For Cs2SnCl6 (Fm-3m), we seek the thickness of a film with (110) faces giving an electron affinity of 4.46 eV, with a tolerance of 0.03 eV, from PBEsol calculations carried out in Quantum ESPRESSO 7.5. Calculations are available only at 3.7, 7.3, 11 and 14.6 Å.

The calculation at 3.7 Å, the starting point, gives 3.88 eV.

At the extreme setting the first result was too low, which leaves settings on one side only. The next run, at 11 Å, gave 4.48 eV. The result meets the target of 4.46 eV within the tolerance, ending the search after two runs.